## Setting the band gap of GeTe (R3m) by biaxial strain in the (0001) plane

For GeTe (R3m), I searched for the biaxial strain in the (0001) plane that gives a band gap of 0.653 eV, within 0.006 eV. The runs used PBE in CP2K. Any run would have to use one of 0, +0.75, +1.5 and +2.25 %.

Starting at 0 %, I got 0.610 eV. Since the first run already used a setting at the end of the range, there was nowhere to go but back. Its value had been too low. I moved to +0.75 %. That run gives 0.650 eV. This is close enough to 0.653 eV. The search ends after two runs.